Among 10 crystals that contain indium, we look for one with a band gap of 0.854 eV, within 0.040 eV, calculating each candidate separately with HSE06 in VASP 6.6.1. The crystal structures had been relaxed with r2SCAN before these calculations. Already available for all candidates is the mean atomic mass, shown in the table.

| candidate | structure | mean atomic mass (u) |
|---|---|---|
| In8As5P3 | P2 | 86.6 |
| AlIn7Sb2N6 | Pm | 72.4 |
| GaInAs2 | Aem2 | 83.6 |
| In2BP3 | I-4m2 | 55.6 |
| Sc2InN3 | C2/m | 41.1 |
| TiInAu | half-Heusler | 119.9 |
| GaIn5N6 | P3m1 | 60.7 |
| InSb | Immm | 118.3 |
| AlIn2Sb3 | I-4m2 | 103.7 |
| In2AsP | P3m1 | 83.9 |

For crystals that contain indium, earlier results suggest that the mean atomic mass and the band gap tend to move in opposite directions. Candidates with a higher mean atomic mass are therefore expected to have a smaller band gap. We start with AlIn7Sb2N6, which gives 0.000 eV. Too low. A lower mean atomic mass should help, so Sc2InN3 (41.1 u) comes next and yields 2.063 eV. Next comes GaIn5N6, whose mean atomic mass of 60.7 u is closest to the linear estimate of 59.4 u. Its result is 0.861 eV. This crystal is the one that was looked for, and the search ends here.